This search covers 10 crystals of space group Amm2. The target is a Young's modulus of 40.4 GPa, within 10.0 GPa. PET-OMat-S calculations in UPET 0.3.1 are run for one candidate at a time. The table below gives the volume per atom of each candidate, taken from earlier calculations.

```
candidate	volume per atom (Å³)
La2Ga4NiPd	20.88
FeCo2NiB4	7.87
ZrTi9Ge6	16.55
Ag2HgSnSe2S2	27.15
MgCo3O4	12.88
AlB3P4	14.01
Nb2VCN2	10.50
Fe4Co2NiPt	12.09
Mg6AuSb	22.15
Ni2BC	8.13
```

For crystals of space group Amm2, earlier results link the volume per atom and the Young's modulus. Where the volume per atom is larger, the Young's modulus is mostly lower. This guides the selection.

1. We start with ZrTi9Ge6. The calculation gives 192.6 GPa.
2. The target is lower than this result. A candidate with a larger volume per atom is therefore chosen. Mg6AuSb, at 22.15 Å³, gives 39.7 GPa.

This is the crystal that was looked for. No further candidates need to be checked.